Search over biaxial strain in the (100) plane for a target volume per atom of Si5Ge3C4 (Pm)

The target was a volume per atom of 13.855 Å³ for Si5Ge3C4 (Pm), with a tolerance of 0.020 Å³, and the setting to find was the biaxial strain in the (100) plane. All runs used PBE in VASP 6.6.1. Runs were possible at -1.6, -0.8, 0, +0.8 and +1.6 % and at no other settings.

Starting at 0 %, I got 13.754 Å³.

The result so far was too low, and stretching a crystal usually gives it more volume. That pointed to +0.8 % as the next setting, which gave 13.863 Å³. That was within the tolerance of the target, so the search stopped there.